This section looks for a Debye temperature of 372.6 K, within 5.0 K, among 10 crystals that contain magnesium. We compute the Debye temperature of each candidate separately, with PBEsol in VASP 6.6.1.

Earlier calculations give the volume per atom of each candidate. The table lists these values.

\begin{tabular}{lrr}
\hline
candidate & structure & volume per atom (Å³) \\
\hline
MgHgSn2As4 & I-4 & 27.9 \\
MgCdF4 & Cmmm & 13.1 \\
MgPb3S4 & R-3m & 23.6 \\
MgHg2S3 & I-4m2 & 24.4 \\
Mg2AuRh & P4/mmm & 15.7 \\
Y3Mg2Zn & P-3m1 & 24.8 \\
Mg2Cd2SeS3 & Amm2 & 24.5 \\
KMgSb & P4/nmm & 31.3 \\
MgCd3Te2Se2 & P3m1 & 30.9 \\
RbMgSb & P4/nmm & 33.3 \\
\hline
\end{tabular}

For crystals that contain magnesium, a larger volume per atom mostly goes with a lower Debye temperature. The search uses this trend to pick candidates. For Mg2AuRh, the first candidate, the Debye temperature is 325.5 K. The value falls short of the target. A smaller volume per atom is called for. MgCdF4 has 13.1 Å³ and gives 372.9 K. This meets the target of 372.6 K, so the search ends here.